# Search over biaxial strain in the (100) plane for a chosen minimum direct gap of PbTiO3 (P4mm)

I want the biaxial strain in the (100) plane at which PbTiO3 (P4mm) has a minimum direct gap of 2.001 eV, to within 0.010 eV. The runs are WC calculations in SIESTA. Runs are possible at -1.5, -0.75, 0, +0.75 and +1.5 % only, so I have to work with those points.

I start at 0 %, which gives 1.924 eV. The value is below the target, but one point is not enough to know which way to go. At −1.5 % I get 1.810 eV.

Taking the last two points as a straight line puts the target at roughly +1.01 %, so I go to +0.75 %, the nearest setting. It gives 1.997 eV. That is within the tolerance, so I stop here after three runs.